This search looks for a crystal with a lattice parameter a of 5.4041 Å, within 0.0200 Å, among 9 crystals of space group R3 that contain oxygen. Each candidate is calculated separately with LDA as implemented in the unnamed code.

Known values of the mean atomic mass are available for all candidates and are given in the following table.

```
candidate       mean atomic mass (u)
Al3GaO6                           25
Lu3GaO6                           69
NaTaNbCuO6                        46
Na2Li2Ta3NbO12                    44
YSc2AlO6                          30
KNaTaNbO6                         43
KLiTaNbO6                         42
ScAlGa2O6                         31
ScAl2GaO6                         26
```

Earlier results for crystals of space group R3 that contain oxygen show that those with a higher mean atomic mass mostly have a larger lattice parameter a. This guides the choice of candidates.

The search begins with ScAl2GaO6, which gives 4.9071 Å. The result is too low. The next candidate therefore has a higher mean atomic mass: NaTaNbCuO6, at 46 u, which gives 5.2454 Å. As the result lies below the target, Lu3GaO6 is chosen next for its higher mean atomic mass of 69 u. It yields 5.4134 Å. This lies within the tolerance, which identifies this crystal as the one sought.